Search for a target maximum zone-centre phonon frequency without LO shift among crystals of three elements

I look among 11 crystals of three elements for one with a maximum zone-centre phonon frequency without LO shift of 413.7 cm⁻¹, to within 10.0 cm⁻¹. Each candidate is calculated in turn with r2SCAN in GPAW 26.7.0. Earlier calculations give the following volume per atom for the candidates:

```
candidate	structure	volume per atom (Å³)
CdGeAs2	I-42d	25.21
Si4Ge3Sn	Pmm2	22.79
Hg4TeSe3	P-43m	31.23
Li2AlPd	F-43m	14.04
HfSiSe	P4/nmm	18.12
GaAlAs2	P-3m1	18.72
CaCuSb	P6_3/mmc	23.42
GaBAs2	P-4m2	18.04
LiIn2Pd	Heusler	17.60
AgBiSe2	R-3m	24.84
Si3Ge4Sn	P-43m	23.06
```

For crystals of three elements, earlier results suggest that the maximum zone-centre phonon frequency without LO shift is mostly lower where the volume per atom is larger. I pick candidates on that basis.

The first crystal I calculate is GaBAs2, with a maximum zone-centre phonon frequency without LO shift of 616.6 cm⁻¹.

Above target, so I go to CdGeAs2, with a larger volume per atom of 25.21 Å³, and get 265.3 cm⁻¹.

Taking the last two results as a straight line, the target lies at a volume per atom near 22.18 Å³, so I calculate Si4Ge3Sn (22.79 Å³) next: 406.9 cm⁻¹.

This is the crystal sought. Search finished after three runs.